Which of 14 crystals with the spinel structure had a minimum direct gap of 4.600 eV, within 0.200 eV? We calculated one candidate after another with PBEsol in Quantum ESPRESSO 7.5. From earlier calculations, the candidates had the following values of mean nearest-neighbour distance:

\begin{tabular}{lr}
\hline
candidate & mean nearest-neighbour distance (Å) \\
\hline
CaCo2Se4 & 2.4498 \\
Mg2SiS4 & 2.2720 \\
Mg2GeO4 & 1.8697 \\
CaCo2S4 & 2.3213 \\
K2MoO4 & 2.0388 \\
MnRh2O4 & 2.0223 \\
MgAl2O4 & 1.9280 \\
MnGa2O4 & 2.0058 \\
MgSc2Se4 & 2.5909 \\
MgIn2S4 & 2.5057 \\
Na2MoO4 & 1.9510 \\
CaCo2O4 & 1.9580 \\
MgGa2O4 & 1.9805 \\
MgIn2O4 & 2.0731 \\
\hline
\end{tabular}

We relied on a trend seen earlier for crystals with the spinel structure, where those with a larger mean nearest-neighbour distance mostly had a smaller minimum direct gap. For the first candidate, MgSc2Se4, the minimum direct gap came out as 1.000 eV. Too low: the next choice was MgIn2O4, whose mean nearest-neighbour distance was smaller at 2.0731 Å. The result was 1.947 eV. To bring the value up, we picked MgAl2O4, with a smaller mean nearest-neighbour distance of 1.9280 Å, and obtained 5.242 eV. The linear estimate pointed to a mean nearest-neighbour distance of about 1.9563 Å. Among the remaining candidates, CaCo2O4 was nearest with 1.9580 Å, and it gave 1.111 eV. The result was below the target, so Na2MoO4 came next, at a smaller mean nearest-neighbour distance of 1.9510 Å. It gave 4.468 eV. This was the crystal the search had been looking for, found after five runs.